# Searching crystals of four elements for a target mean nearest-neighbour distance

The search is among 11 crystals of four elements. The target is a mean nearest-neighbour distance of 2.356 Å, within 0.030 Å. Calculations are made singly, with vdW-DF-cx in SIESTA. The mean atomic mass is already known for each candidate. It is listed below.

| candidate | structure | mean atomic mass (u) |
|---|---|---|
| ScInGe2Te5 | P3m1 | 104.78 |
| In6Sb3As2P | Cm | 102.92 |
| MgBe3Te2S2 | R3m | 46.33 |
| LiAlBrN | R3m | 31.96 |
| Ba2TiNbO6 | P4/mmm | 51.14 |
| TiMnBr2O2 | Pmm2 | 49.10 |
| LiTlSO | P4/nmm | 64.84 |
| AlGaPN | P3m1 | 35.42 |
| WMoBr2N2 | P-6m2 | 77.94 |
| Zr10AlCd6Sn | P-31m | 96.24 |
| K2HBrO | P2_1/m | 35.02 |

Among crystals of four elements, a higher mean atomic mass has mostly been found together with a larger mean nearest-neighbour distance. The choice of candidates is guided by this.

The first choice is MgBe3Te2S2, with a result of 2.301 Å.

The result is too low. A higher mean atomic mass is therefore sought. Ba2TiNbO6 is chosen (51.14 u), and it gives 2.176 Å.

For Ba2TiNbO6, the value moved the wrong way. The mean atomic mass is therefore not the only factor. The search goes on. Since the result is too low, the search moves to a higher mean atomic mass. The candidate LiTlSO, whose mean atomic mass is 64.84 u, gives 2.374 Å.

This crystal meets the requirement. The search is finished after three runs.